Our question concerns Al2GaAs3 (I-4m2): which biaxial strain in the (110) plane yields a volume per atom of 22.79 Å³ within 0.03 Å³? We proceed by running LDA calculations in GPAW 26.7.0. Calculations are available only at 0, +1, +2 and +3 %, so the answer has to be one of these settings.

The search opens with a run at 0 %, which gives 22.37 Å³. The value so far is too low. Since stretching a crystal usually gives it more volume, the next setting to try is +1 %, which gives 22.59 Å³.

From a straight line through the two latest points, the target should lie at roughly +1.9 %. A run at +2 %, the nearest setting to this, yields 22.80 Å³. We stop here, since 22.80 Å³ at +2 % lies within the tolerance. This took three runs.